**The volume per atom of HfO2 (rutile) as a function of strain along [110] under uniaxial stress, with a search for a target value**

For HfO2 (rutile), I want the strain along [110] under uniaxial stress that puts the volume per atom at 12.802 Å³, within 0.010 Å³. The runs use CHGNet 0.3.0 in the chgnet package. The available settings are 0, +1, +2 and +3 %, and I have no runs between them.

At 0 %, the first result is 12.722 Å³. The last result was too low. Since stretching a crystal usually gives it more volume, the target lies toward +1 %, and that run gave 12.798 Å³. This meets the target: at +1 % the value is 12.798 Å³, after two runs.